# Reaching a target ionisation energy in ZnTe (zinc blende) by varying the thickness of a film with (110) faces

Goal: an ionisation energy of 5.48 eV for ZnTe (zinc blende), within 0.01 eV, by choosing the thickness of a film with (110) faces. Method: LDA, run in VASP. Only the settings 4.2, 6.4, 8.5 and 10.6 Å are open to us.

The search starts at 8.5 Å, which gives 5.32 eV.
Too low so far. We cannot yet tell which way to move. The second run, at 10.6 Å, yields 5.28 eV.
We moved in the wrong direction. The next setting, 6.4 Å, lies on the other side. The result is 5.34 eV.
The last step helped but fell short. Going on to 4.2 Å gives 5.49 eV.
The result is close enough to 5.48 eV. The search is complete after four runs.